# Adjusting thickness of a film with (100) faces to reach a target mean nearest-neighbour distance in MgGeN2 (Pna2_1)

The aim is to find the thickness of a film with (100) faces at which the mean nearest-neighbour distance of MgGeN2 (Pna2_1) reaches 1.8375 Å, within 0.0030 Å, using PBE calculations in Quantum ESPRESSO. At present, the calculations can be carried out at 5.6, 8.3, 11.1 and 13.9 Å only.

A first run at 8.3 Å comes out at 1.8644 Å. Next comes 11.1 Å, because the value is too high and one run alone does not tell which way to go. This gives 1.8812 Å. The last change moved away from the target, and 5.6 Å, on the opposite side, gives 1.8384 Å. That is close enough to 1.8375 Å, and the search stops after three runs.